Ni8SiGe3 (Imm2), lattice parameter b. Want 9.930 Å, within 0.010 Å. Will scan pressure. PBEsol calculations in VASP 6.6.1. Settings are limited to 0, 3, 6 and 12 GPa. Other values cannot be run.

Initial setting 6 GPa. Got 9.869 Å.

The result is too low. From physics, pressure usually shortens the lattice parameters. So the search goes to 3 GPa. It gives 9.924 Å.

This meets the target of 9.930 Å. Done after two runs.